Selecting one of the crystals that contain oxygen by its mean nearest-neighbour distance

Which of 11 crystals that contain oxygen has a mean nearest-neighbour distance of 1.69 Å, within 0.02 Å? The mean nearest-neighbour distance is calculated for one candidate at a time with SevenNet-l3i5 in SevenNet 0.13.0.

Known values of mean atomic mass for all candidates:

| candidate | mean atomic mass (u) |
|---|---|
| Si2GeSnO8 (P2/m) | 31.29 |
| BaZrO3 (P6_3/mmc) | 55.31 |
| LiNbO3 (P4/mbm) | 29.57 |
| ZrHf2TiO8 (P2) | 52.01 |
| Si2SnCO8 (P3m1) | 26.24 |
| La2Si2O7 (Cmc2_1) | 40.54 |
| Sc3TiO6 (P-62m) | 27.87 |
| Ga2Si2O7 (C2/m) | 27.96 |
| Mg3Zn4CdO8 (R-3m) | 35.93 |
| ZnSiO3 (Pbcm) | 28.29 |
| Ca2HfTeO6 (C2/m) | 48.22 |

In earlier results on crystals that contain oxygen, the mean nearest-neighbour distance was mostly larger for those with a higher mean atomic mass. This trend guides the choice.

The search starts with Si2GeSnO8, which yields 1.83 Å. This is too high, so the next candidate has a lower mean atomic mass: Si2SnCO8, at 26.24 u. It gives 1.54 Å. A straight line through the two latest results reaches the target at a mean atomic mass near 28.85 u. ZnSiO3 has the closest mean atomic mass of the remaining crystals, 28.29 u, and yields 1.70 Å. This is the crystal the search was looking for. It took three runs.